# Search over biaxial strain in the (100) plane for the density of HfTi3O8 (C2/m)

Target: a density of 5.710 g/cm³ for HfTi3O8 (C2/m), within 0.008 g/cm³. Setting varied: biaxial strain in the (100) plane. Method: PBEsol in VASP. The data set covers -2, -1, 0, +1 and +2 % and no other settings.

Run 1 is at -2 %. The result is 5.837 g/cm³. The current value is too high. The next setting is -1 %, because stretching a crystal usually lowers its density. The result is 5.790 g/cm³. Drawing a straight line through the last two results puts the target near +0.7 %. The closest setting we can use is +1 %. The result is 5.709 g/cm³. This matches the target of 5.710 g/cm³ within the tolerance. The search stops after three runs.